We want to find, among 12 crystals that contain aluminium, one with a minimum direct gap of 1.92 eV, give or take 0.10 eV. I calculate the minimum direct gap with HSE06 in VASP 6.6.1 for one candidate after the other. These values were computed on structures that had already been relaxed with PBEsol. The table below gives the known mean atomic mass of each candidate.

| candidate | mean atomic mass (u) |
|---|---|
| AlInO3 (R3c) | 38.0 |
| ScAlN2 (Pmmn) | 25.0 |
| Al3SbAsP (Imm2) | 51.4 |
| AlIn3P4 (R3m) | 61.9 |
| Al4SbAs2P (Cm) | 51.3 |
| LuAl3N4 (P3m1) | 39.0 |
| Al3InO6 (R3) | 29.2 |
| AlInBAs3 (Imm2) | 62.9 |
| AlCuCl4 (P-42c) | 38.7 |
| Al3In5As4P4 (Cm) | 67.4 |
| Al5GaAs6 (Pmm2) | 54.5 |
| Al2InBN4 (P3m1) | 29.5 |

In earlier results for crystals that contain aluminium, the ones with a higher mean atomic mass were mostly the ones whose minimum direct gap was smaller, and that guided the order of the search.

The first candidate was ScAlN2, with a minimum direct gap of 2.05 eV. That is too high, so the next candidate has a higher mean atomic mass: Al2InBN4, with 29.5 u. It gave 2.27 eV. The result for Al2InBN4 did not follow the rule of thumb and moved away from the target. The mean atomic mass is clearly not the only thing that matters, so I kept going. Since the result is above the target, I moved to a higher mean atomic mass and took AlInO3 (38.0 u), which gave 4.13 eV. With AlInO3, the result went the wrong way, which shows that the mean atomic mass doesn't decide everything. I continued the search. Since the result is above the target, I moved to a higher mean atomic mass and took AlIn3P4 (61.9 u), which gave 1.92 eV. Since that is close enough to 1.92 eV, this crystal is the one the search was meant to find, and the search ends after four runs.